## Selecting from films that contain iridium by maximum atomic spin moment

One candidate at a time, the maximum atomic spin moment is calculated with PBEsol in VASP until one of 13 films that contain iridium gives 1.5 μB within 0.1 μB.

Earlier calculations give the following density of states near the Fermi level for the candidates.

```
candidate              crystal structure                     film  DOS within 0.2 eV of the Fermi level (states/eV per atom)
Ti3Al3Cu3Ir(11-20)                     –   8 Å, Ti at the surface                                                      0.888
Ir2Ru3O10(001)                         –   8 Å, Ir at the surface                                                      0.855
Co3Ni2Ir(10-10)                    P-3m1                    6.6 Å                                                      1.535
Al2CoIr(110)                      P4/mmm                    8.3 Å                                                      0.601
V2RhIr(110)                            –   8 Å, Rh at the surface                                                      1.237
CoIr2(001)                          C2/c                   10.8 Å                                                      1.317
AlCo2Ir(010)                        Immm                    4.1 Å                                                      1.088
CoIrRu(0001)                           –  13 Å, Co at the surface                                                      1.281
Al13Co6Ni3Ag2Ir6(110)                  –   8 Å, Ag at the surface                                                      0.566
FeCoIr(0001)                           –  12 Å, Ir at the surface                                                      1.350
AlCoCuIr(110)                          –   8 Å, Co at the surface                                                      1.020
CoNi2Cu2Ir(100)                        –  12 Å, Ir at the surface                                                      1.029
Co2AgIr(110)                        Pmmm                    4.3 Å                                                      1.217
```

The choice of candidate relies on earlier results for films that contain iridium, in which a higher density of states near the Fermi level mostly came with a larger maximum atomic spin moment. Run 1: CoIrRu(0001). Result 1.8 μB. The result is too high. The next candidate is Co2AgIr(110), with a lower density of states near the Fermi level of 1.217 states/eV per atom. It gives 1.8 μB. Since the value is above the target, AlCo2Ir(010) follows, with its lower density of states near the Fermi level of 1.088 states/eV per atom. It gives 1.5 μB. The target was 1.5 μB, and this crystal meets it. Search stopped after three runs.